**Sc2Ge2Te5 (P-3m1): the strain along [0001] under uniaxial stress needed for a wanted effective hole mass**

Using rev-vdW-DF2 in Quantum ESPRESSO, I look for the strain along [0001] under uniaxial stress at which Sc2Ge2Te5 (P-3m1) reaches an effective hole mass of 0.43 mₑ, within 0.02 mₑ. The settings I can compute are limited to -3.6, -2.4, -1.2 and 0 %.

My first run is at -3.6 %. It gives 0.31 mₑ. My first run used the setting at one end of the range, and its result came out too low. That leaves only settings on one side, so I ran -1.2 % next, which gives 0.67 mₑ.

A straight line through the last two runs reaches the target at about -2.8 %. The nearest available setting is -2.4 %, which gives 0.43 mₑ. The value is close enough to 0.43 mₑ, so I end the search after three runs.